Looking through films with (010) faces for a crystal of the right electron affinity

We want to find, among 13 films with (010) faces, one with an electron affinity of 3.931 eV (within 0.060 eV). Each candidate is calculated in turn using HSE06 in VASP. The atomic positions and cell shapes were taken from a prior PBEsol relaxation. The table below lists the band gap of each candidate, as known from earlier calculations.

| candidate | crystal structure | film | band gap (eV) |
|---|---|---|---|
| Ge2BiSbTe5(010) | Cm | 12.1 Å | 1.02 |
| HfSnS3(010) | Pnma | 3.7 Å | 2.91 |
| KNa2Cl3(010) | Immm | 11.8 Å | 6.23 |
| YSc2AlN4(010) | Cm | 7.9 Å | 1.32 |
| GeSnSb2Te5(010) | Cm | 12.2 Å | 0.95 |
| Mg3ZnO4(010) | C2/m | 7.5 Å | 2.81 |
| Ge3TeSeS(010) | Cm | 4.0 Å | 1.54 |
| Si2Ge3Sn(010) | Cm | 4.0 Å, H-capped | 2.75 |
| Si4GeSn(010) | Cm | 4.0 Å, H-capped | 2.82 |
| PdPtSe4(010) | P2_1/c | 11.8 Å | 0.74 |
| Cd2BiAs(010) | – | 8 Å, Bi at the surface | 0.71 |
| AgBiO2(010) | C2/m | 5.3 Å | 2.18 |
| Mg2SnS3(010) | Immm | 11.0 Å | 2.34 |

To choose the next candidate, it helps that for films with (010) faces a larger band gap has mostly gone with a smaller electron affinity in earlier results.

1. The first candidate, AgBiO2(010), gives 3.146 eV.
2. That falls short, so the next candidate is GeSnSb2Te5(010), with a smaller band gap of 0.95 eV. Its result is 3.878 eV.

With 3.878 eV, GeSnSb2Te5(010) is within tolerance, and the search stops after two runs.